**Finding the biaxial strain in the (10-10) plane at which HfSiGe4N8 (R3m) reaches a given density**

At what biaxial strain in the (10-10) plane does the density of HfSiGe4N8 (R3m) reach 7.156 g/cm³, to within 0.010 g/cm³? We answer this with calculations using PBEsol in Quantum ESPRESSO 7.5. Only the settings -1.6, -0.8, 0, +0.8 and +1.6 % are open to calculation, so the search proceeds over this list alone.

At 0 %, the starting point, the result is 7.045 g/cm³.

At this stage the value is too low. It is known that stretching a crystal usually lowers its density, and so the setting -0.8 % should bring the value closer to the target. The run gives 7.117 g/cm³.

The straight line through the two latest runs meets the target at about -1.23 %. Taking the nearest available setting, -1.6 %, we find 7.190 g/cm³.

The settings -1.6 % and -0.8 % are neighbours among those available, and the target of 7.156 g/cm³ lies between their results, yet neither result falls within the tolerance. The closer of the two is -1.6 %, with 7.190 g/cm³. A straight line drawn between the two results would reach the target at about -1.23 %.

All of the runs described above appear in the following table, kept in their original order.

\begin{tabular}{lr}
\hline
strain (\%) & density (g/cm³) \\
\hline
0 & 7.045 \\
-0.8 & 7.117 \\
-1.6 & 7.190 \\
\hline
\end{tabular}